Screening crystals of three elements by transverse speed of sound

The question was which of 13 crystals of three elements has a transverse speed of sound of 2.56 km/s, within 0.10 km/s. The transverse speed of sound had to be calculated with r2SCAN in VASP for one candidate at a time. As a starting point, here are the mean nearest-neighbour distances of the candidates from earlier calculations.

```json
[
  {"candidate": "AuPd2Sn (P4/mmm)", "mean nearest-neighbour distance (Å)": 2.817},
  {"candidate": "Ga4SbAs3 (Pmm2)", "mean nearest-neighbour distance (Å)": 2.479},
  {"candidate": "CsNbO3 (cubic perovskite)", "mean nearest-neighbour distance (Å)": 2.232},
  {"candidate": "Hf3CrN4 (Pm-3m)", "mean nearest-neighbour distance (Å)": 2.232},
  {"candidate": "GaAgSe2 (P-4m2)", "mean nearest-neighbour distance (Å)": 2.488},
  {"candidate": "SiSn2N4 (spinel)", "mean nearest-neighbour distance (Å)": 1.923},
  {"candidate": "Mg2TeSe (P-4m2)", "mean nearest-neighbour distance (Å)": 2.647},
  {"candidate": "LaScO3 (cubic perovskite)", "mean nearest-neighbour distance (Å)": 2.195},
  {"candidate": "Ga4Sb3P (P-43m)", "mean nearest-neighbour distance (Å)": 2.510},
  {"candidate": "Mg2SeS (P-4m2)", "mean nearest-neighbour distance (Å)": 2.488},
  {"candidate": "K4ICl3 (Pm-3m)", "mean nearest-neighbour distance (Å)": 3.276},
  {"candidate": "CdSn3S4 (Pm-3m)", "mean nearest-neighbour distance (Å)": 2.856},
  {"candidate": "LuNiP (half-Heusler)", "mean nearest-neighbour distance (Å)": 2.526}
]
```

For crystals of three elements, earlier results indicate that the transverse speed of sound is mostly lower where the mean nearest-neighbour distance is larger. The choice of candidates followed this.

1. I began with AuPd2Sn, whose transverse speed of sound came out as 1.62 km/s.
2. That is too low, so I took a crystal with a smaller mean nearest-neighbour distance next: Ga4Sb3P, with a mean nearest-neighbour distance of 2.510 Å. It gave 2.72 km/s.
3. From a linear estimate through the last two results, a mean nearest-neighbour distance of about 2.555 Å would be needed. The nearest candidate left was LuNiP, at 2.526 Å, giving 2.49 km/s.

This is the crystal sought. The search took three runs in total.